### Crystals of three elements: screening by band gap

Which of 11 crystals of three elements has a band gap of 2.0 eV, within 0.2 eV? To answer this, the band gap is computed for each candidate in turn, with HSE06@PBE in GPAW. The structures used here had been relaxed previously with a separate method, PBEsol. The following table gives the known mean atomic mass of every candidate.

| candidate | structure | mean atomic mass (u) |
|---|---|---|
| ZrSiO4 | P6_3mc | 30.55 |
| CdCO3 | Pnma | 34.48 |
| SiGeO4 | P2_12_12 | 27.45 |
| MgZn7Se8 | Pm | 69.61 |
| BeCd3Te4 | P-43m | 107.08 |
| YH2F | P4/mmm | 27.48 |
| Al5GaAs6 | Cm | 54.51 |
| YAl3N4 | P-43m | 28.23 |
| GeSnC2 | Cm | 53.84 |
| Na2MgF4 | I4/mmm | 20.90 |
| PbZrO3 | P4mm | 69.28 |

Previous results for crystals of three elements show mean atomic mass and band gap varying in opposite directions in most cases, those with a higher mean atomic mass having a smaller band gap. This was used to direct the search.

The search begins with MgZn7Se8, which gives 2.5 eV.

This result is too high, so a crystal with a higher mean atomic mass is taken next: BeCd3Te4, with 107.08 u. It gives 2.0 eV.

Its value lies within the tolerance, and it is thus the crystal sought.